# Locating a target minimum direct gap among crystals of space group Cm

The question is which of 12 crystals of space group Cm has a minimum direct gap of 2.689 eV, within 0.100 eV. The minimum direct gap is calculated for one candidate at a time with PBEsol in SIESTA. The crystal structures had been relaxed with PBE before these calculations.

Known in advance, the mean atomic mass of the candidates is shown below.

| candidate | mean atomic mass (u) |
|---|---|
| Sc2TiSiO7 | 25.26 |
| TaNbO5 | 50.55 |
| Al3BAs4 | 48.93 |
| LuAlGaInO6 | 48.25 |
| HfSnC2 | 80.31 |
| Sc3InO6 | 34.57 |
| Ta2O5 | 63.13 |
| La4S5O | 73.19 |
| ZnSnBi2O6 | 69.80 |
| ScAl3O6 | 22.19 |
| Al3BP4 | 26.96 |
| Al3BN4 | 18.47 |

The choice draws on earlier results for crystals of space group Cm: those with a higher mean atomic mass mostly show a smaller minimum direct gap.

First in line is Ta2O5, whose minimum direct gap is 2.971 eV. This is too high, so a crystal with a higher mean atomic mass is next: ZnSnBi2O6, with 69.80 u. It gives 2.735 eV. This crystal is the one the search was looking for, found after two runs.